**The thickness of a hydrogen-capped film with (110) faces at which SiGe (zinc blende) reaches a target minimum direct gap**

Calculations with optB86b-vdW in VASP locate the thickness of a hydrogen-capped film with (110) faces at which the minimum direct gap of SiGe (zinc blende) comes to 1.09 eV, accepting a deviation of 0.07 eV. Before these calculations, the crystal structures are relaxed with PBE. We compute this quantity only at 4, 9.9, 15.9 and 21.8 Å.

At 4 Å, the calculation yields 2.18 eV.

The search starts at one end of the range, where the value turns out too high. The remaining settings all lie on one side, and the run with 9.9 Å returns 1.13 eV.

This run satisfies the tolerance and completes the search.